We search 12 films that contain sulfur for one with an ionisation energy of 4.911 eV, within 0.050 eV, computing candidates one by one with PBEsol in GPAW 26.7.0. For each candidate, the band gap from earlier calculations is as follows.

| candidate | crystal structure | film | band gap (eV) |
|---|---|---|---|
| Mg2TeS(11-20) | – | 9 Å, S at the surface | 2.703 |
| Li2S(11-20) | P6_3/mmc | 7.8 Å | 3.267 |
| Sn3TeSe3S2(110) | – | 8 Å, Te at the surface | 0.388 |
| BaCSNCl(010) | P2_1/m | 9.1 Å | 3.951 |
| AlTlSeS(11-20) | R3m | 5.5 Å | 2.025 |
| HgS(110) | zinc blende | 6.3 Å | 0.881 |
| AlAgS2(110) | I-42d | 6.0 Å | 1.807 |
| AgBiS2(11-20) | R-3m | 8.3 Å | 1.692 |
| Ge3TeSeS(010) | Cm | 9.9 Å | 0.579 |
| NaSnS2(11-20) | R-3m | 7.7 Å | 1.172 |
| CdSO4(100) | Pmn2_1 | 13.0 Å | 2.975 |
| MnZnS2(11-20) | P3m1 | 5.8 Å | 0.385 |

Guiding the search is a trend seen earlier in films that contain sulfur, whose members with a larger band gap mostly show a higher ionisation energy. A first run on AlTlSeS(11-20) yields 5.448 eV. Above target, so we choose a smaller band gap. NaSnS2(11-20) (1.172 eV) gives 4.881 eV. That matches the target of 4.911 eV, and the search among crystals stops here.